The question here is at which biaxial strain in the (001) plane the density of GaAs (zinc blende) reaches 4.82 g/cm³, within 0.01 g/cm³, and we answer it with RPBE calculations in GPAW. What we have to work with is a fixed set of settings, namely -1.5, -0.75, 0, +0.75 and +1.5 %.

Beginning at 0 %, the result is 4.87 g/cm³. What we have so far is too high. Physics helps here: stretching a crystal usually lowers its density. Following that, the next setting is +1.5 %, and it gives 4.78 g/cm³. The linear estimate from the last two runs is about +0.83 %. We take +0.75 %, as close as we can get, which gives 4.82 g/cm³. That is close enough, and with three runs made the search is finished.